Here the ionisation energy of BeTe (zinc blende) should come out at 5.438 eV, within 0.009 eV. The unknown is the thickness of a film with (110) faces. We search for it with PBEsol runs in VASP. Runs are only possible at 6, 7.9, 9.9 and 11.9 Å.

A first calculation at 11.9 Å gives 5.255 eV. The first setting was the outermost one available. Its value was too low. So the remaining choices all lie on one side. We try 7.9 Å next and obtain 5.338 eV.

The value moved towards the target but did not reach it. So we carry on to 6 Å. It gives 5.443 eV. This is within the tolerance, so the search ends.

All of these runs are collected in the following table. They appear in the order they were carried out.

```
thickness (Å)  ionisation energy (eV)
11.9                            5.255
7.9                             5.338
6                               5.443
```